At which biaxial strain in its plane does Sb2Te3 (single layer) reach a film height of 7.638 Å, within 0.020 Å? We answer that by running PBE+D3(BJ) calculations in Quantum ESPRESSO 7.5. We can only run it at -3, -1.5, 0, +1.5 and +3 %, so those are the settings to pick from.

At 0 %, the result is 7.410 Å.

That's too low, and from one run we can't tell which way to go, so we try +3 %. It gives 7.194 Å.

A linear estimate based on the last two runs says about -3.2 %. The nearest setting we have is -3 %, giving 7.627 Å.

This is close enough to 7.638 Å, within the tolerance, so the search is done after three runs.